SnO2 (I4_1/amd): finding the right biaxial strain in the (001) plane for a target maximum zone-centre phonon frequency without LO shift

Here's the question. At what biaxial strain in the (001) plane does the maximum zone-centre phonon frequency without LO shift of SnO2 (I4_1/amd) reach 662.2 cm⁻¹, within 4.0 cm⁻¹? We answer it with PBEsol calculations in the unnamed code. Runs are possible at -1.2, 0, +1.2 and +2.4 %. That's the full list.

The first run is at 0 %, and it gives 720.6 cm⁻¹. The value is too high. To see which way it moves, we need a second run. At −1.2 % it's 750.3 cm⁻¹. A linear estimate from the last two runs says about +2.4 %. Closest available is +2.4 %. It gives 660.5 cm⁻¹. That is within the tolerance. We stop here.